To find the pressure at which CaS (rock salt) had a minimum direct gap of 3.011 eV, within 0.008 eV, a series of PBE+D3 calculations was run in GPAW. Runs were possible at 0, 1.5, 3 and 6 GPa and at no intermediate or further settings.

The search began at 0 GPa, which gave 3.176 eV. Since the first run was at the limit of the range and gave too high a value, every remaining candidate lay on one side of it. The following run used 1.5 GPa and returned 3.136 eV. Drawing a straight line through the last two results placed the target near 6.2 GPa. The closest setting available was 6 GPa, and it gave 3.016 eV. The search was therefore finished, having reached 3.011 eV within the tolerance.